## Finding the share of In replaced by Pb that gives InFe (P6/mmm) a chosen density

Task: find the share of In replaced by Pb that brings the density of InFe (P6/mmm) to 10.8 g/cm³. The result may deviate by 0.2 g/cm³. We compute with PET-OMat-S in UPET. We can run the calculation at 0, 16.7, 50, 83.3 and 100 %, and at no other setting.

The search begins at 0 %. This gives 7.7 g/cm³. An extreme setting was tried first. The value there is too low. Only one direction is left open. Setting 16.7 % is run next. It yields 8.4 g/cm³.

Draw a straight line through the last two points. It meets the target near 74 %. At 83.3 %, the closest setting, we get 10.4 g/cm³. The linear estimate from the last two runs is about 97 %. We run the nearest setting, 100 %. The result is 10.8 g/cm³. This is close enough. The search is complete after four runs.

The table lists every run described above, in the order in which it was made.

| share replaced (%) | density (g/cm³) |
|---|---|
| 0 | 7.7 |
| 16.7 | 8.4 |
| 83.3 | 10.4 |
| 100 | 10.8 |